**A target Fermi velocity: choosing among crystals that contain gallium**

To find which of 11 crystals that contain gallium has a Fermi velocity of 7.1 ×10⁵ m/s, within 0.3 ×10⁵ m/s, we run LDA calculations in Quantum ESPRESSO on one candidate at a time.

Earlier calculations give the volume per atom of each candidate:

| candidate | structure | volume per atom (Å³) |
|---|---|---|
| MnGa | P4/mmm | 12.2 |
| GaInSe2 | P4/mmm | 21.7 |
| Ga2Pt | antifluorite | 16.8 |
| V2Ga | I4/mmm | 13.0 |
| TaGaNi2 | Heusler | 12.5 |
| GaNi | CsCl type | 11.5 |
| TiGa3 | I4/mmm | 14.7 |
| GaRu3 | Cu3Au type | 13.3 |
| LiGa2Pt | Heusler | 13.6 |
| GaSi | CsCl type | 15.9 |
| GaRu | CsCl type | 13.0 |

In earlier results for crystals that contain gallium, the Fermi velocity mostly rises with the volume per atom, so a larger volume per atom points to a higher Fermi velocity. This guides our choice. First comes LiGa2Pt: 10.8 ×10⁵ m/s. Too high. We pick a crystal with a smaller volume per atom, GaNi (11.5 Å³), and get 7.3 ×10⁵ m/s. So this is the crystal we wanted, found after two runs.